# Screening of crystals that contain hydrogen for a prescribed maximum zone-centre phonon frequency without LO shift

Target: maximum zone-centre phonon frequency without LO shift of 1242 cm⁻¹, tolerance 40 cm⁻¹. Candidates: 12 crystals that contain hydrogen. Method: PET-MAD-S 1.6. Program: UPET. Calculations are made one candidate at a time. Table: volume per atom of each candidate, taken from earlier calculations.

<table>
<tr><th>candidate</th><th>structure</th><th>volume per atom (Å³)</th></tr>
<tr><td>Ba2Hf2H3N3</td><td>P-4m2</td><td>14.950</td></tr>
<tr><td>Ba2HF3</td><td>R3m</td><td>19.880</td></tr>
<tr><td>GaInTe2H2</td><td>Pmm2</td><td>19.575</td></tr>
<tr><td>ScHfH4</td><td>R-3m</td><td>8.808</td></tr>
<tr><td>Li4AsH</td><td>I4_1/a</td><td>15.251</td></tr>
<tr><td>SrCaH4</td><td>Pmc2_1</td><td>13.300</td></tr>
<tr><td>ScTl4AgH8</td><td>Cmmm</td><td>16.837</td></tr>
<tr><td>MgZnH3F</td><td>Amm2</td><td>9.885</td></tr>
<tr><td>AgHgH3</td><td>cubic perovskite</td><td>11.596</td></tr>
<tr><td>YScAg2H8</td><td>I-4</td><td>10.368</td></tr>
<tr><td>Cs3HBr2</td><td>P-6m2</td><td>43.507</td></tr>
<tr><td>NaSnHBr2</td><td>P4/mmm</td><td>27.211</td></tr>
</table>

Among crystals that contain hydrogen, a larger volume per atom has mostly gone with a lower maximum zone-centre phonon frequency without LO shift in earlier results. The next candidate is chosen on this basis. The first candidate is NaSnHBr2. Its maximum zone-centre phonon frequency without LO shift is 235 cm⁻¹. The value is too low. ScHfH4, with its smaller volume per atom of 8.808 Å³, is calculated next and yields 1395 cm⁻¹. Linear estimate: target at volume per atom ≈ 11.235 Å³. Nearest remaining candidate: AgHgH3, volume per atom 11.596 Å³. Result: 1226 cm⁻¹. This crystal is the one sought, and the search ends.